For HfNiSi (half-Heusler), the pressure is sought at which the minimum direct gap equals 1.104 eV to within 0.004 eV. The calculations use PBEsol in GPAW. Only the settings 0, 4, 8 and 16 GPa are available for runs.

Starting at 16 GPa, the result is 1.030 eV. The first value, obtained at the extreme setting, falls short of the target. Only one side is left open, and the next run, with 8 GPa, gives 1.074 eV. A linear estimate through the two latest runs gives about 2.5 GPa. The run at the nearest setting, 4 GPa, yields 1.095 eV. The last step went the right way but not far enough, so the next run is at 0 GPa. It gives 1.115 eV. No setting meets the tolerance. The target of 1.104 eV lies between the results for 0 GPa and 4 GPa, which are neighbouring settings, but neither result is close enough. The closer of the two is 4 GPa, with 1.095 eV. A straight line between the two results reaches the target at about 2.2 GPa.